### MoAsBr (R3m): finding the pressure that gives a chosen band gap

I looked for the pressure at which the band gap of MoAsBr (R3m) hits 0.394 eV (tolerance 0.004 eV), using PBE in FLEUR. All structures had been relaxed with PBE+D3(BJ) before these runs. Runs are only available at 0, 0.5, 1 and 2 GPa.

A first run at 0 GPa gives 0.420 eV. The value from the first run, at the edge of the available settings, is too high. That leaves one direction only, and 1 GPa gives 0.376 eV. A straight line through the last two runs reaches the target at about 0.59 GPa. The nearest available setting is 0.5 GPa, which gives 0.397 eV. That is close enough, so the search stops after three runs.